## Screening crystals of space group P-4m2 by c-axis thermal expansion coefficient at 300 K

Among 10 crystals of space group P-4m2, we search for a c-axis thermal expansion coefficient at 300 K of -1.3 ×10⁻⁶/K, with a tolerance of 0.3 ×10⁻⁶/K. The c-axis thermal expansion coefficient at 300 K is calculated for one candidate after another, with PET-OMAD-S in UPET. We already have the Debye temperature for each candidate from earlier calculations. Here they are.

```
candidate  elastic Debye temperature (K)
InBN2                              662.0
AlBAs2                             440.0
ZnBeS2                             471.8
GeSiC2                             853.7
Si3Ge                              470.8
SiGe3                              357.6
Si2GeSn                            334.6
SiGe2Sn                            276.0
B2PN                              1223.7
GaBSb2                             296.9
```

Among crystals of space group P-4m2, a higher Debye temperature mostly goes with a smaller c-axis thermal expansion coefficient at 300 K. This is known from earlier results. It guided my choice.

1. Our first candidate is Si3Ge, with a calculated c-axis thermal expansion coefficient at 300 K of 2.6 ×10⁻⁶/K.
2. The result is above the target. The next candidate should have a higher Debye temperature. We choose InBN2, at 662.0 K. It gives 8.1 ×10⁻⁶/K.
3. InBN2 did not behave as expected. Its result is further from the target. This shows that Debye temperature is not the only factor. We keep searching. Since the result is too high, we look for a higher Debye temperature. B2PN has 1223.7 K. Its result is -1.3 ×10⁻⁶/K.

The value is close enough to -1.3 ×10⁻⁶/K. This crystal is the answer.